Among 11 films with (11-20) faces that contain tin, which reaches a surface energy of 0.56 J/m² to within 0.04 J/m²? Calculations with MACE at the MACE-MPA-0 level, one crystal at a time, decide it. The table lists the mean nearest-neighbour distance of each candidate, taken from earlier calculations.

```
candidate           crystal structure   film  mean nearest-neighbour distance (Å)
AlAuSn2(11-20)                  P-3m1  4.5 Å                                2.718
CdSnSb2(11-20)                    R3m  4.7 Å                                2.816
MgSnCS(11-20)                     R3m  5.7 Å                                2.081
LiCuSn2(11-20)                  P-3m1  6.4 Å                                2.628
SnPb2Se3(11-20)                 P-3m1  8.6 Å                                2.841
SnPb4Te2Se3(11-20)                R3m  6.7 Å                                2.873
CdSnAs2(11-20)                   R-3m  6.0 Å                                2.672
SnPb2Te2Se(11-20)               P-3m1  4.4 Å                                2.924
Si3GeSn2C4(11-20)                 R3m  5.1 Å                                1.967
CuPtSn2(11-20)                  P-3m1  6.2 Å                                2.672
Si3SnC4(11-20)                   P3m1  6.4 Å                                1.862
```

Among films with (11-20) faces that contain tin, a larger mean nearest-neighbour distance has mostly gone with a lower surface energy in earlier results. The choice follows this.

1. Starting with SnPb4Te2Se3(11-20), the surface energy comes out as 0.33 J/m².
2. Since the value is too low, we pick AlAuSn2(11-20) with its smaller mean nearest-neighbour distance (2.718 Å) and obtain 0.50 J/m².
3. Too low. Next is CdSnAs2(11-20), with the smaller mean nearest-neighbour distance of 2.672 Å, giving 0.46 J/m².
4. The result for CdSnAs2(11-20) went against the expected trend, so factors besides the mean nearest-neighbour distance matter. The search goes on. Since the value is too low, we pick LiCuSn2(11-20) with its smaller mean nearest-neighbour distance (2.628 Å) and obtain 0.57 J/m².

That is within tolerance. This crystal is the one looked for, and the search ends.